Screening crystals of space group R-3m for a chosen density

I searched 13 crystals of space group R-3m for one with a density of 9.6 g/cm³, allowing 0.2 g/cm³ either way. The density of each candidate came from a separate r2SCAN calculation in GPAW 26.7.0.

Before starting, we already had the mean atomic mass for all candidates, given in the following table.

```json
[
  {"candidate": "Li6BiSb", "mean atomic mass (u)": 46.55},
  {"candidate": "CoCuO2", "mean atomic mass (u)": 38.62},
  {"candidate": "CaCN2", "mean atomic mass (u)": 20.03},
  {"candidate": "TiMo2B6", "mean atomic mass (u)": 33.85},
  {"candidate": "Bi", "mean atomic mass (u)": 208.98},
  {"candidate": "NaTlO2", "mean atomic mass (u)": 64.84},
  {"candidate": "TiVC2", "mean atomic mass (u)": 30.71},
  {"candidate": "HgZnTe2", "mean atomic mass (u)": 130.29},
  {"candidate": "CsBiSe2", "mean atomic mass (u)": 124.96},
  {"candidate": "Li3Ga2", "mean atomic mass (u)": 32.05},
  {"candidate": "RhAgO2", "mean atomic mass (u)": 60.69},
  {"candidate": "CaSi2", "mean atomic mass (u)": 32.08},
  {"candidate": "Si3Ge", "mean atomic mass (u)": 39.22}
]
```

A helpful pattern from earlier work on crystals of space group R-3m is that those with a higher mean atomic mass mostly have a higher density. We can use that to decide which candidate to try.

I started with NaTlO2, which gives 8.0 g/cm³.

This is less than the target, which points toward a higher mean atomic mass. HgZnTe2, with 130.29 u, gives 8.4 g/cm³.

That is too low, so the next candidate should have a higher mean atomic mass: Bi, with a mean atomic mass of 208.98 u. It gives 9.5 g/cm³.

That is close enough to 9.6 g/cm³, so the search stops with this crystal.